Here is a search problem. Which of these 15 crystals that contain lutetium has a band gap of 1.7 eV to within 0.2 eV? We answer it with GPAW at the r2SCAN level, one candidate after another.

We start from the mean nearest-neighbour distance of the candidates, which earlier calculations provide:

```
candidate     structure  mean nearest-neighbour distance (Å)
LuCuS2             P3m1                                2.385
LuYMgOs           F-43m                                3.024
LaLuAl2O6           R32                                1.984
Lu3C2I            P-3m1                                2.536
LuScAl2O6        P2_1/c                                1.848
LuNiSb     half-Heusler                                2.695
LuSc2AlN4         I-4m2                                2.171
Lu3AlC            Pm-3m                                2.555
LuAgO2             R-3m                                2.109
LuIr          CsCl type                                2.891
Lu2TaNbO8         I-4m2                                1.902
Lu3NbO7            Cmmm                                2.068
LuCuSn           P6_3mc                                2.729
LuSc3N            Pm-3m                                2.501
LuYAuOs           F-43m                                2.985
```

Earlier results for crystals that contain lutetium show that those with a larger mean nearest-neighbour distance mostly have a smaller band gap. We use this to guide the choice. Starting with LuIr, we get 0.0 eV. Being below the target, the result points to a smaller mean nearest-neighbour distance. For Lu3C2I (mean nearest-neighbour distance 2.536 Å), the calculation gave 0.7 eV. Using a linear estimate through the last two points, we aim for a mean nearest-neighbour distance of about 2.029 Å. That leads us to Lu3NbO7, with 2.068 Å, and the result is 3.0 eV. Drawing a straight line through the last two points, we expect the target near a mean nearest-neighbour distance of 2.333 Å. The closest candidate left is LuCuS2, at 2.385 Å. Its result is 1.7 eV. That matches the target of 1.7 eV, so the search ends with this crystal.